For K3TaNb2O9 (Cmmm), I look for the biaxial strain in the (001) plane that brings the volume per atom to 13.427 Å³, with a tolerance of 0.030 Å³. Each run is a MACE-MPA-0 calculation in MACE. I can only run the calculation at the following settings: -0.8, 0, +0.8 and +1.6 %.

At 0 % the calculation gives 13.262 Å³. My result is too low at this point. Since stretching a crystal usually gives it more volume, the next setting should be +1.6 %. It gives 13.605 Å³.

A linear estimate based on the last two runs gives about +0.77 %. Since +0.8 % is the nearest setting available, I run it and find 13.432 Å³. The result is close enough to the target, so I end the search after three runs.

I collect every run described above in the following table, in the order in which they were made.

\begin{tabular}{lr}
\hline
strain (\%) & volume per atom (Å³) \\
\hline
0 & 13.262 \\
1.6 & 13.605 \\
0.8 & 13.432 \\
\hline
\end{tabular}